## The volume per atom of crystals of space group Cc that contain carbon and the search for a target value

Among 10 crystals of space group Cc that contain carbon, the aim was to find one with a volume per atom of 33.6 Å³, within 0.8 Å³. Each candidate was calculated separately with MACE-MPA-0 in MACE.

Before the search began, the mean atomic mass of each candidate was known. It is given below.

| candidate | mean atomic mass (u) |
|---|---|
| GeSe4C | 67 |
| GeCO4 | 25 |
| Si2CSO | 23 |
| SiC2N4 | 15 |
| GeTe4C | 99 |
| SiGeCSO | 32 |
| SiCO4 | 17 |
| Ge2CSO | 41 |
| Al2Ga2CO4 | 30 |
| CO2 | 15 |

Since earlier results for crystals of space group Cc that contain carbon mostly paired a higher mean atomic mass with a larger volume per atom, this was used to decide which candidate to try.

1. I started with Ge2CSO, which gave 17.8 Å³.
2. Because the result was too low, the search turned to a higher mean atomic mass. GeTe4C, with a mean atomic mass of 99 u, gave 33.2 Å³.

The result was within the tolerance, so this crystal was the one looked for.